The question: at which biaxial strain in the (100) plane does the volume per atom of MgCoO2 (Cm) reach 11.98 Å³, within 0.01 Å³? Calculations with rigid-ion Morse in LAMMPS answer it. Only the settings -1, -0.5, 0, +0.5 and +1 % are open to us.

The first run, at -1 %, gives 11.93 Å³.

At this point the value is too low. A known fact helps here: stretching a crystal usually gives it more volume. It points the search toward -0.5 %. The value for -0.5 % is 11.98 Å³. This meets the target within the tolerance. The search took two runs.